Task: find the strain along [1-100] under uniaxial stress at which the volume per atom of WMoS4 (R3m) reaches 17.196 Å³, within 0.010 Å³. Each run calculates the volume per atom with PBE+D3(BJ) in VASP. The available settings are -1.5, -0.75, 0, +0.75 and +1.5 %. Runs at other settings are not possible.

A first run at 0 % yields 17.268 Å³. The value is too high, and stretching a crystal usually gives it more volume. The next setting is therefore -0.75 %, with a result of 17.194 Å³. This is within the tolerance, so the search ends. Interpolated setting for exactly 17.196 Å³: about -0.730 %.